For Sr2ZrTiO6 (Fm-3m), the strain along [111] under uniaxial stress is to be found at which the band gap comes to 2.38 eV ± 0.01 eV. Each setting is calculated with PBEsol in SIESTA 5.4.2. We can perform runs at 0, +1, +2 and +3 %, but at no other settings.

At +2 %, the starting point, the calculation gives 2.31 eV. The value lies below the target, and a single point does not tell the direction, so we try +3 % next and obtain 2.27 eV. The last two runs, joined by a straight line, point to roughly +0.3 %. The closest setting that can be used is 0 %, and it yields 2.38 eV. With this the target of 2.38 eV is met within the tolerance, and the search is complete.

Each run mentioned above appears once in the table below, in the order of execution.

<table>
<tr><th>strain (%)</th><th>band gap (eV)</th></tr>
<tr><td>2</td><td>2.31</td></tr>
<tr><td>3</td><td>2.27</td></tr>
<tr><td>0</td><td>2.38</td></tr>
</table>